For CaMgTe2Se8 (I-4), we seek the pressure that yields a volume per atom of 24.76 Å³ to within 0.10 Å³, by means of PBEsol calculations in VASP 6.6.1. No settings other than 0, 2, 4 and 8 GPa were included in the calculations.

At 0 GPa, the first run returns 25.66 Å³. The present value is too high. Because pressure lowers the volume per atom, the appropriate next setting is 2 GPa, and this yields 24.77 Å³. Agreement with 24.76 Å³ is thus achieved within the tolerance, concluding the search after two runs.